# Adjusting the volume per atom to set the pressure of HgS (zinc blende)

Calculations with PBEsol in the unnamed plane-wave code were made to find at which volume per atom the pressure of HgS (zinc blende) would come to −1.3 GPa, with a tolerance of 0.4 GPa. No settings other than 19.949, 24.347, 25.047, 25.869 and 26.376 Å³ could be used for the runs.

The search began at 24.347 Å³, where the value came out at 2.7 GPa.

The value obtained so far was too high. Since a smaller volume means a higher pressure, the next run used 25.869 Å³, which gave −1.1 GPa. The result was therefore close enough to the target of −1.3 GPa, and no further runs were made.